# Finding the shear strain between [110] and [001] that gives AlAgS2 (I-42d) a set mean nearest-neighbour distance

We calculate the mean nearest-neighbour distance of AlAgS2 (I-42d) with r2SCAN in VASP at several values of the shear strain between [110] and [001] until it equals 2.329 Å within 0.001 Å. The search is restricted to the settings 0, +1.5, +3 and +4.5 %.

First, at 0 %, the result is 2.333 Å. With the extreme setting the value is too high, which leaves settings on one side only. +3 % comes next and gives 2.327 Å. A linear estimate puts the target at about +2.0 %, so +1.5 % is next and gives 2.330 Å. This is within the tolerance of the target, so the search ends.

The table lists every run above in order of execution.

\begin{tabular}{lr}
\hline
strain (\%) & mean nearest-neighbour distance (Å) \\
\hline
0 & 2.333 \\
3 & 2.327 \\
1.5 & 2.330 \\
\hline
\end{tabular}